This study searches for the share of Cd replaced by Hg that brings the lattice parameter a of Mg2Cd3Te5 (I-4m2) to 4.6277 Å, to within 0.0008 Å, using r2SCAN calculations in the unnamed plane-wave code. Runs can be performed at 0, 16.7, 66.7, 83.3 and 100 %, and at no settings in between.

Starting from 16.7 %, the first result is 4.6202 Å.

The value is below the target. Since one run alone does not indicate the direction, a second calculation follows at 66.7 %, yielding 4.6283 Å.

The result lies within the tolerance, and the search is complete after two runs.

By interpolation between the results, a value of exactly 4.6277 Å corresponds to about 63.0 %.